Using isotropic strain to adjust the volume per atom of Sn (diamond)

The question is this. At which isotropic strain does the volume per atom of Sn (diamond) reach 36.67 Å³, within 0.07 Å³? We answer it with calculations using PBE in the unnamed plane-wave code. Only a fixed set of settings can be run: -5.14, -1.86, -0.31, 0 and +1.72 %.

Our first run is at +1.72 %. It yields 38.79 Å³.

Here the result is too high. Since a stretched lattice has more volume per atom, we can tell where to look rather than guess. The next run uses 0 %, and it yields 36.86 Å³.

A linear estimate from the last two runs puts the target at about -0.17 %. The closest setting we can use is -0.31 %, and it gives 36.51 Å³.

We have now tried -0.31 % and 0 %, which sit next to each other among the settings. Their results lie on either side of 36.67 Å³, but neither is close enough. The best we can report is -0.31 %, with 36.51 Å³. A straight line between the two points meets the target at roughly -0.17 %.